The task is to find which of 11 crystals of space group R-3m has a Fermi velocity of 6.9 ×10⁵ m/s, within 0.2 ×10⁵ m/s. The Fermi velocity is computed with WC in GPAW 26.7.0, one candidate at a time. Before these calculations, all structures had been relaxed with PBE. The table below gives the known mean atomic mass of each candidate.

\begin{tabular}{lr}
\hline
candidate & mean atomic mass (u) \\
\hline
ZnPbTe2 & 131.9 \\
ZnGeTe2 & 98.3 \\
Zr2BC & 51.3 \\
FeNi & 57.3 \\
AlInBi2 & 139.9 \\
LiTiS2 & 29.7 \\
CoRh & 80.9 \\
Ga2TeS & 74.8 \\
In2TeS & 97.3 \\
NaTiS2 & 33.7 \\
KTiS2 & 37.8 \\
\hline
\end{tabular}

For crystals of space group R-3m, previous results indicate that the Fermi velocity mostly rises with the mean atomic mass: a higher mean atomic mass tends to mean a higher Fermi velocity. The choice of candidate follows this trend.

We start with NaTiS2. It gives 2.8 ×10⁵ m/s. That is below the target, so the next candidate should have a higher mean atomic mass: In2TeS, whose mean atomic mass is 97.3 u. It gives 6.9 ×10⁵ m/s. That result is within the tolerance, so this crystal is the one sought.